At what share of In replaced by Ga does the lattice parameter a of InSb (zinc blende) reach 6.1271 Å, within 0.0200 Å? Calculations with revTPSS in VASP 6.6.1 answer the question. Runs were possible at a fixed set of values, namely 0, 25, 50, 75 and 100 %.

At 75 %, the first calculation yields 6.2404 Å.

The value is too high. One run cannot tell us the direction, so we try 100 % next. The result is 6.1240 Å.

This meets the target closely enough, and the search ends.

Interpolation between the runs suggests that 99.3 % would give exactly 6.1271 Å.